The question here is which pressure brings the volume per atom of Li2TaSbO6 (P4/m) to 11.3 Å³, with a tolerance of 0.1 Å³. The runs were done with PBE in Quantum ESPRESSO. We can run the calculations at 0, 3, 6 and 12 GPa, and at no other settings.

Our first run is at 0 GPa. It yields 11.6 Å³.
So far the result is too high, and pressure lowers the volume per atom. That points to 6 GPa as the next setting. It gives 11.1 Å³.
From the last two runs, a linear estimate places the target at about 3.6 GPa. At 3 GPa, the nearest available setting, we obtain 11.3 Å³.
This result is close enough to 11.3 Å³, so we stop here.